## Which of the crystals that contain aluminium has the wanted minimum direct gap

We search 12 crystals that contain aluminium for one with a minimum direct gap of 3.00 eV, within 0.10 eV. Each candidate is calculated separately with r2SCAN in VASP.

The table lists the volume per atom of each candidate from earlier calculations.

| candidate | volume per atom (Å³) |
|---|---|
| BaLaTiAlO6 (F-43m) | 11.8 |
| Y3Al3Ga2N8 (Pm) | 13.2 |
| YSc2AlN4 (R-3m) | 11.4 |
| Sc2Al3InCd3O12 (Cm) | 12.0 |
| LaLuAl2O6 (P4/mmm) | 10.3 |
| AlGa2N3 (Cc) | 11.1 |
| Al3GaSb2AsP (Pm) | 25.2 |
| AlN (rock salt) | 8.2 |
| Al2In2SbAs3 (Pm) | 27.1 |
| LiZr2AlO6 (P4/mmm) | 13.2 |
| ScAl2GaN4 (Cm) | 11.7 |
| LaSc2AlN4 (I-4m2) | 12.8 |

We use a trend from earlier results for crystals that contain aluminium: where the volume per atom is larger, the minimum direct gap is mostly smaller.

First candidate: Al2In2SbAs3, with 0.83 eV. That falls short. A smaller volume per atom should help, so we take Al3GaSb2AsP with 25.2 Å³. It yields 1.14 eV. The value is below the target. We move to a smaller volume per atom and try Y3Al3Ga2N8 (13.2 Å³), which gives 2.35 eV. Too low. Next is AlGa2N3, whose volume per atom is smaller, at 11.1 Å³. The result is 2.98 eV. This crystal is the one we were looking for.